Which biaxial strain in the (001) plane gives ScFeAu2O4 (C2/m) a volume per atom of 13.33 Å³, within 0.02 Å³? Calculations with r2SCAN in VASP 6.6.1 settle this. The workflow accepts only -1, -0.5, 0, +0.5 and +1 % as settings, so the answer has to come from this list.

The first run, at 0 %, gives 13.16 Å³.

So far the result is too low. We know that stretching a crystal usually gives it more volume, so the next run uses +0.5 % and gives 13.25 Å³.

Fitting a straight line to the last two runs puts the target near +0.94 %. We take +1 %, the closest setting, which yields 13.34 Å³.

With this result inside the tolerance, the search is complete.